Screening films with (100) faces for a target ionisation energy

Which of these 11 films with (100) faces has an ionisation energy of 6.32 eV, within 0.06 eV? The ionisation energy is calculated with LDA in SIESTA, one candidate at a time. All calculations start from structures that had already been relaxed with r2SCAN. From earlier calculations, the candidates have the following values of band gap.

\begin{tabular}{lrrr}
\hline
candidate & crystal structure & film & band gap (eV) \\
\hline
Cd5Se2S3(100) & I-4m2 & 8.4 Å & 1.516 \\
Ga2O3(100) & C2/m & 17.9 Å & 2.074 \\
CuAsS(100) & Pnma & 5.6 Å & 0.381 \\
Sr2Ca2BiSbO(100) & I4mm & 4.8 Å & 1.071 \\
Al2GaInN4(100) & I-4 & 9.0 Å & 0.583 \\
Na3BiO4(100) & I-42m & 10.5 Å & 0.840 \\
NaSbO3(100) & Pnma & 11.0 Å & 0.814 \\
ZnSiN2(100) & Pna2\_1 & 5.2 Å & 2.424 \\
MgZn4S5(100) & Imm2 & 7.6 Å & 2.819 \\
Sr2HfSnO6(100) & I4/m & 8.5 Å & 2.416 \\
Ga2InSb3(100) & I-4m2 & 4.4 Å & 0.790 \\
\hline
\end{tabular}

Earlier results for films with (100) faces show that those with a larger band gap mostly have a higher ionisation energy, which helps guide the choice.

The search starts with ZnSiN2(100), which gives 5.66 eV. To bring the value up, a crystal with a larger band gap is needed. MgZn4S5(100), with a band gap of 2.819 eV, gives 6.34 eV. This is the crystal that was being looked for, so the search ends here.